## Strain normal to the plane of Ba2ZnBi2 (Ibam) as a function of biaxial strain in the (010) plane, and where it meets the target

Using PBE in GPAW, I looked for the biaxial strain in the (010) plane that brings the strain normal to the plane of Ba2ZnBi2 (Ibam) to -0.659 %, to within 0.100 %. Keep in mind that we can run it at -3, -1.5, +1.5 and +3 %, and at no other setting.

Starting at +3 %, the result was -1.155 %. Up to now the value is too low. It is known that a crystal that is stretched in a plane usually gets thinner across it. Following that, the search moves on to +1.5 %, where the result is -0.614 %. This result is close enough to -0.659 %, so no further runs are needed. The search took two runs in total.